The search ran over 10 point defects in crystals that contain nitrogen, looking for a substitution energy of 3.34 eV within 0.30 eV. Candidates were calculated one after another with LDA in Quantum ESPRESSO.

The table below gave the distance to the site's neighbours for every candidate, taken from earlier calculations.

| candidate | crystal structure | defect | mean distance to neighbours (Å) |
|---|---|---|---|
| ScAlN2 | R-3m | Pb-doped, +2% biaxial strain in the (0001) plane, cell of 32 atoms | 2.27 |
| Al2InAsN2 | I-4m2 | Zn-doped, cell of 30 atoms | 2.06 |
| Sc3InN4 | Cmmm | Hg-doped, cell of 32 atoms | 2.37 |
| GaInN2 | P3m1 | Si-doped, +0.75% biaxial strain in the (0001) plane, cell of 36 atoms | 2.34 |
| KWN2F | P4/mmm | O-doped, cell of 30 atoms | 1.88 |
| GaN | Cmc2_1 | Al-doped, +1.2% biaxial strain in the (11-20) plane, cell of 32 atoms | 1.90 |
| ScAlInN3 | P3m1 | O-doped, cell of 24 atoms | 2.20 |
| ZrHfCN | P3m1 | Se-doped, cell of 36 atoms | 2.48 |
| Sc2AlInN4 | P2/m | Mn-doped, −0.5% biaxial strain in the (001) plane, cell of 32 atoms | 2.06 |
| HfNbCN | R3m | Mo-doped, cell of 28 atoms | 2.22 |

Among point defects in crystals that contain nitrogen, earlier results showed a larger distance to the site's neighbours mostly going with a higher substitution energy, and that guided which candidate we picked.

First up was Se-doped ZrHfCN. Its substitution energy was 3.96 eV. Since the result was above the target, we moved to a smaller distance to the site's neighbours and took Hg-doped Sc3InN4 (2.37 Å), which gave 3.22 eV. That matched 3.34 eV, which made this the crystal we had been after.